For ScN (rock salt), we look for the share of Sc replaced by Al that brings the Poisson's ratio to 0.1894, to within 0.0006, using PBEsol calculations in VASP 6.6.1. The available settings are limited to 0, 50, 75 and 100 %.

The first run, at 75 %, gives 0.1821.

This is too low, and the right direction is not yet known. At 50 %, the second run gives 0.1896.

That is within tolerance of the target, so the search stops here after two runs.

Interpolated between the runs, the precise target of 0.1894 corresponds to about 50.7 %.